Candidates are drawn from 10 crystals that contain iron, and for each in turn the density of states near the Fermi level is calculated with PBE in FLEUR MaX-R8.1. The aim is a value of 1.016 states/eV per atom, within 0.010 states/eV per atom. All structures used here had first been relaxed with rev-vdW-DF2. The following table gives the known mean atomic mass of every candidate.

| candidate | mean atomic mass (u) |
|---|---|
| FeTe2 (CdI2 type) | 103.68 |
| FeI2 (CdI2 type) | 103.21 |
| FeI2 (P-3m1) | 103.21 |
| FeCl2 (P-3m1) | 42.25 |
| FeBr2 (CdI2 type) | 71.88 |
| FeCl2 (CdI2 type) | 42.25 |
| FeTe2 (P6_3/mmc) | 103.68 |
| CrFeCl4 (Cm) | 41.61 |
| FeBr2 (P-3m1) | 71.88 |
| FeCl2 (R-3m) | 42.25 |

In earlier results for crystals that contain iron, those with a higher mean atomic mass have mostly shown a higher density of states near the Fermi level. The search makes use of this. The first candidate is CrFeCl4, with a density of states near the Fermi level of 0.521 states/eV per atom. With the result below the target, FeTe2 (CdI2 type) follows, having a mean atomic mass of 103.68 u, which is higher. Its result is 1.139 states/eV per atom. The value lies above the target, so FeBr2 (CdI2 type), whose mean atomic mass of 71.88 u is lower, is calculated next, giving 0.878 states/eV per atom. The result falls short of the target. The next candidate is therefore FeI2 (CdI2 type), whose mean atomic mass is higher at 103.21 u, and it yields 1.007 states/eV per atom. The result falls within the tolerance of the target, so this is the crystal being sought.